## Tuning the volume per atom of Co8Si3Ge (Pm) by strain along [010] under uniaxial stress

The aim was to find the strain along [010] under uniaxial stress at which Co8Si3Ge (Pm) attained a volume per atom of 10.764 Å³ within 0.005 Å³. Calculations were performed with MACE-MPA-0 in MACE. Only the settings -3, -2, -1 and 0 % were available for the calculations.

We started at 0 % and obtained 10.859 Å³. The next step followed from the fact that stretching a crystal usually gives it more volume. Given that the value so far was too high, -1 % was evaluated and produced 10.824 Å³. A linear estimate based on the last two runs gave about -2.7 %, and the next calculation was made at the nearest setting, -3 %. It gave 10.765 Å³. The target of 10.764 Å³ was thus met within the tolerance, and no further runs were made.